Of 15 sheets that contain selenium, which reaches a density of states near the Fermi level of 0.43 states/eV per atom, within 0.02 states/eV per atom? Calculations with PBE+D3(BJ) in GPAW 26.7.0 answer this, one candidate at a time.

The mean nearest-neighbour distance of each candidate, known from earlier calculations, is listed below.

| candidate | form | mean nearest-neighbour distance (Å) |
|---|---|---|
| TaSe2 | turned 180°, Se over Se | 2.597 |
| VSbSe4 | 2 layers | 2.517 |
| NbSn2Se2S4 | 2 layers | 2.532 |
| Hf2VSe2S4 | 2 layers | 2.485 |
| NbWSe3S | 2 layers | 2.491 |
| VSe2 | single layer | 2.480 |
| ZrHf2Te3Se3 | single layer | 2.738 |
| HfTaTe2Se2 | 3 layers | 2.681 |
| Sn2TeSeS2 | single layer | 2.666 |
| TiPtTe2Se2 | single layer | 2.613 |
| TiTeSe | parallel, Se over Te | 2.609 |
| MoSnSe2S2 | 2 layers | 2.482 |
| ZrTeSe | turned 180°, Se over Te | 2.748 |
| NbSbSe4 | single layer | 2.625 |
| Nb4FeSe8 | single layer | 2.500 |

Among sheets that contain selenium, those with a larger mean nearest-neighbour distance have mostly had a lower density of states near the Fermi level in earlier results, and the search uses this.

1. First candidate: Sn2TeSeS2. Its density of states near the Fermi level comes out as 0.20 states/eV per atom.
2. The value lies below the target, so NbSn2Se2S4 is chosen for its smaller mean nearest-neighbour distance, 2.532 Å. It yields 0.22 states/eV per atom.
3. The value falls short of the target, so the next candidate has a smaller mean nearest-neighbour distance. VSe2, at 2.480 Å, gives 0.53 states/eV per atom.
4. Drawing a straight line through the two most recent results points to a mean nearest-neighbour distance of roughly 2.497 Å. Among the candidates left, Nb4FeSe8 lies closest, at 2.500 Å, and its calculation returned 0.42 states/eV per atom.

This is within the tolerance, and the search stops at this crystal after four runs.